We sought the biaxial strain in the (001) plane at which the mean nearest-neighbour distance of NiSi (Pnma) reached 2.261 Å to within 0.001 Å, using PBEsol calculations in GPAW. The available runs covered -0.8, 0, +0.8 and +1.6 % and no other settings.

We started at 0 %, which gave 2.267 Å. The result so far was too high. It is known that stretching a crystal usually moves its atoms apart, so −0.8 % was chosen next and gave 2.261 Å. It was within the tolerance, so the search stopped there.